Which strain along [0001] under uniaxial stress gives ScAlInN3 (P3m1) a band gap of 1.87 eV, within 0.01 eV? Each run is an HSE06 calculation in VASP 6.6.1. The crystal structures had been relaxed with r2SCAN before these calculations. The available settings are -2.4, -1.2, 0, +1.2 and +2.4 %, and no runs can be made at other values.

Starting at 0 %, the result is 1.99 eV.

Above target. To find the direction, a second run at -1.2 %: 2.03 eV.

On a straight line through the last two runs, the target falls at about +3.6 %. The run at +2.4 %, closest to that, gives 1.87 eV.

That is near enough to 1.87 eV, so the search ends after three runs.